Target: a density of 3.40 g/cm³ for Si5GeN8 (Pm), within 0.01 g/cm³. Setting varied: biaxial strain in the (001) plane. Method: GFN1-xTB in tblite. For this question, the choice is limited to -4.5, -3, -1.5 and 0 %, since those are the only settings at which runs are possible.

Starting at -4.5 %, we obtain 3.52 g/cm³.

At this point the result is too high. It is known that stretching a crystal usually lowers its density. Following that, the next run uses -3 %, and the value there is 3.46 g/cm³.

Fitting a straight line to the last two runs gives about -1.5 %. The nearest available setting, -1.5 %, yields 3.39 g/cm³.

That meets the target within the tolerance, which ends the search after three runs.